## Finding the biaxial strain in the (0001) plane that gives SiGe3 (P3m1) a chosen mean nearest-neighbour distance

For SiGe3 (P3m1), the question is which biaxial strain in the (0001) plane brings the mean nearest-neighbour distance to 2.4051 Å, within 0.0020 Å. Runs with PET-MAD-S 1.6 in UPET settle it. Only a discrete set of settings can be examined here, namely -1.5, 0, +1.5 and +3 %.

We begin at 0 % and obtain 2.4236 Å. The value so far is too high. Since stretching a crystal usually moves its atoms apart, the next setting lies on the side that corrects this, and it is -1.5 %. It gives 2.4052 Å. That is within the tolerance, and the search stops here.